Finding the pressure that gives Zr (hcp) a wanted c-axis product of resistivity and mean free path

Using PBEsol in Quantum ESPRESSO 7.5, the c-axis product of resistivity and mean free path of Zr (hcp) is calculated at several values of the pressure until it comes to 8.7 ×10⁻¹⁶ Ω m², within 0.1 ×10⁻¹⁶ Ω m². The available settings are 0, 2, 4 and 8 GPa. Runs at other values are not possible.

We start at 0 GPa and obtain 9.4 ×10⁻¹⁶ Ω m². First run: extreme setting, value too high. Only the settings on one side remain, so 4 GPa comes next. Result: 8.7 ×10⁻¹⁶ Ω m². The result falls within the tolerance. No further runs are needed.